Which pressure brings the minimum direct gap of SrPbBr4 (P4/nmm) to its target value

The question for this part of the work was at what pressure the minimum direct gap of SrPbBr4 (P4/nmm) comes to 3.02 eV, within 0.03 eV. We answered it with r2SCAN+rVV10 calculations in VASP. Structural relaxation had already been carried out with r2SCAN+D3(BJ) before these values were calculated. Our runs are restricted to 0, 2, 4 and 8 GPa, which means any answer must come from among these points.

The search opened with a run at 8 GPa, which gave 2.60 eV. Since the first result was too low and had come from a setting at the edge of the range, every remaining candidate lay on a single side of it. The search moved to 2 GPa, and this run gave 3.01 eV. The result matches the target of 3.02 eV within the tolerance, and with two runs made the search was finished.